We look for a crystal with a transverse speed of sound of 3.070 km/s within 0.090 km/s among 13 crystals that contain aluminium. Each candidate gets its own r2SCAN calculation in the unnamed code.

From earlier calculations we already know the volume per atom of every candidate. The table collects these values.

```
candidate           volume per atom (Å³)
Al2CdTe4 (P-42m)                  32.910
Ga3AlN4 (R-3m)                     9.092
AlAg (P-3m1)                      16.544
AlNi2AgTe4 (I-42m)                26.456
Al2Ga2As3P (Fmm2)                 22.192
TiAlIrRu (P4mm)                   13.975
ZrAl6W (P4/mmm)                   16.007
AlInO3 (R-3c)                      9.915
AlIn2Sb3 (Imm2)                   33.126
LiAlCo4Se8 (F-43m)                18.675
Al3BiO6 (R3)                       9.984
Ti6AlNi (Pm-3)                    15.697
Ti3Ta3Al2 (R32)                   16.942
```

For crystals that contain aluminium, earlier results link a larger volume per atom mostly to a lower transverse speed of sound. We pick candidates with this in mind.

Al3BiO6 comes first. Its transverse speed of sound is 3.960 km/s.

The result exceeds the target. Next comes Ti3Ta3Al2, whose volume per atom is larger at 16.942 Å³, and it yields 2.410 km/s.

A linear estimate from the last two results suggests a volume per atom of roughly 13.979 Å³. The closest remaining candidate is TiAlIrRu (13.975 Å³), which yields 3.299 km/s.

A straight line through the last two results places the target at a volume per atom of about 14.739 Å³. Among the remaining candidates, Ti6AlNi comes nearest, with 15.697 Å³, and gives 2.630 km/s.

To meet the target of 3.070 km/s, the wanted crystal should have a volume per atom between 13.975 Å³ and 15.697 Å³, as the rule and the results so far indicate. No candidate that remains untried lies there. The search ends with TiAlIrRu nearest, at 3.299 km/s.